Among 13 crystals that contain tantalum, which one has a formation energy of 0.202 eV/atom, to within 0.050 eV/atom? Each candidate is calculated in turn with PBE, using GPAW.

Earlier calculations give the mean nearest-neighbour distance of each candidate, as listed in the table below.

| candidate | structure | mean nearest-neighbour distance (Å) |
|---|---|---|
| TaN | rock salt | 2.21 |
| TiTaCu2 | P-6m2 | 2.77 |
| TaNb5P6 | Imm2 | 2.54 |
| Ti2TaSi4Ge2 | P2 | 2.59 |
| TaNbVN3 | P-6 | 2.06 |
| Li2ScTaCo4 | R-3m | 2.51 |
| TiTaSi3Ge | C2 | 2.58 |
| TaAlWMo | F-43m | 2.76 |
| BaCaTa2O6 | I-42m | 2.18 |
| TaC | P6_3mc | 2.09 |
| TaCrCo | P3m1 | 2.59 |
| TaNbSe5 | Cm | 2.40 |
| TiTaSiGe | Cm | 2.59 |

In earlier results for crystals that contain tantalum, crystals with a larger mean nearest-neighbour distance have usually had a higher formation energy. The search makes use of this trend.

We start with TaAlWMo. Its formation energy is calculated to be 0.073 eV/atom. To bring the value up, we pick a crystal with a larger mean nearest-neighbour distance: TiTaCu2, at 2.77 Å. This gives 0.188 eV/atom. As this falls within the tolerance, the search ends with this crystal, after two runs in total.